Which of 10 crystals of two elements reaches a Debye temperature of 320.8 K, within 10.0 K? WC calculations in SIESTA test one candidate at a time. The mean atomic mass of each candidate is already known:

```
candidate,mean atomic mass (u)
CdTe (zinc blende),120.0
SiGe (P-6m2),50.4
Ni3Ru (Cu3Au type),69.3
Pd3Ru (Cu3Au type),105.1
TiIn (P4/mmm),81.3
SrTe2 (I4/mcm),114.3
LuAg (CsCl type),141.4
InP (zinc blende),72.9
Pt3Ru (Cu3Au type),171.6
Si3Bi4 (P-43m),131.5
```

Earlier results for crystals of two elements show that a higher mean atomic mass mostly goes with a lower Debye temperature, which guides the choice. SrTe2 comes first. Its Debye temperature is 193.7 K. The result is too low. Next comes Ni3Ru, whose mean atomic mass is lower (69.3 u). It gives 471.3 K. A straight line through the last two results puts the target at a mean atomic mass of about 93.7 u. Of those left, Pd3Ru comes nearest (105.1 u) and gives 388.1 K. Outcome: none. By the search rule and the results so far, the mean atomic mass should lie between 105.1 u and 114.3 u. No remaining candidate has a mean atomic mass in that interval. The nearest value came from Pd3Ru (388.1 K).